For GaN (wurtzite), the goal is a volume per atom of 10.76 Å³ within 0.07 Å³, and PBEsol calculations in GPAW 26.7.0 are used to find the share of Ga replaced by Al that achieves it. Runs were possible at 0, 16.7, 50, 83.3 and 100 % and at no other settings, which limits the question to these points.

At 100 %, the initial run gives 10.53 Å³. With the first run at a limit of the range and its value too low, the search could move in one direction only. It turned next to 83.3 %, and the result was 10.75 Å³. The result falls within the tolerance, which ends the search after two runs.